The task is to find a mean nearest-neighbour distance of 2.1160 Å, within 0.0300 Å, among 12 crystals of space group Pn-3m. Candidates are calculated one at a time using PBEsol in GPAW 26.7.0. For every candidate, the mean atomic mass is known beforehand and given below.

| candidate | mean atomic mass (u) |
|---|---|
| Cd3Sb2 | 116.2 |
| Hg3As2 | 150.3 |
| Cu2O | 47.7 |
| Cd3As2 | 97.4 |
| Hg3Sb2 | 169.1 |
| Sn3As2 | 101.2 |
| Zn3Sb2 | 87.9 |
| Cd3P2 | 79.8 |
| Na2O | 20.7 |
| Cd3Bi2 | 151.0 |
| Cu2S | 53.1 |
| Mg3Sb2 | 63.3 |

Earlier results for crystals of space group Pn-3m show that those with a higher mean atomic mass mostly have a larger mean nearest-neighbour distance. This guides the choice of candidates.

1. The first result, for Cd3Bi2, is 2.9758 Å.
2. This is too high, so the next candidate has a lower mean atomic mass: Cu2O, with 47.7 u. It gives 1.8397 Å.
3. A linear estimate from the last two results gives a mean atomic mass of about 72.8 u. The closest remaining candidate is Cd3P2, at 79.8 u, which yields 2.6554 Å.
4. The straight line through the last two results reaches the target at a mean atomic mass of about 58.6 u. Next is Mg3Sb2, whose mean atomic mass of 63.3 u is nearest, and the result is 2.8542 Å.
5. The result for Mg3Sb2 moved away from the target, against the rule of thumb, so the mean atomic mass is not all that counts. The search continues. Since the value is above the target, we turn to Cu2S, with a lower mean atomic mass of 53.1 u. It returns 2.1190 Å.

With this, the crystal that was looked for is found.